Our goal is a crystal with a band gap of 1.69 eV, within 0.07 eV, chosen from 10 crystals that contain niobium. The calculations use LDA in the unnamed plane-wave code, and we run them for one candidate at a time. The table below lists the mean atomic mass of each candidate, which is already known:

| candidate | mean atomic mass (u) |
|---|---|
| Nb3Sn (Pm-3n) | 99.4 |
| NbSi2 (P6_222) | 49.7 |
| Mg2NbN3 (Cmcm) | 30.6 |
| NbAs (I4_1md) | 83.9 |
| Nb4GaSe8 (F-43m) | 82.5 |
| LiNbO3 (R3c) | 29.6 |
| NaNbO3 (P4/mbm) | 32.8 |
| NbBr5 (Pnma) | 82.1 |
| NbON (P1) | 41.0 |
| NbN (rock salt) | 53.5 |

Earlier calculations on crystals that contain niobium show a trend that guides our choice: crystals of this kind with a higher mean atomic mass mostly have a smaller band gap.

First we take NbBr5, for which the band gap is 1.36 eV.

Too low, so next comes NbN with a lower mean atomic mass of 53.5 u, giving 0.00 eV.

The result for NbN does not follow the rule of thumb and moves away from the target. So we should not rely on the mean atomic mass alone. The search continues. Since the value is too low, a crystal with a lower mean atomic mass is chosen next. This is LiNbO3, with 29.6 u, and it gives 3.50 eV.

A linear estimate from the last two results suggests a mean atomic mass of about 42.0 u. Among the crystals still left, NbON is nearest, at 41.0 u. Its result is 1.47 eV.

The last two results define a straight line, and that line meets the target at a mean atomic mass of about 39.8 u. Of the remaining candidates, NaNbO3, with 32.8 u, is the best match. It gives 1.70 eV.

This matches the target of 1.69 eV, so this crystal is the one we were looking for. The search took five runs.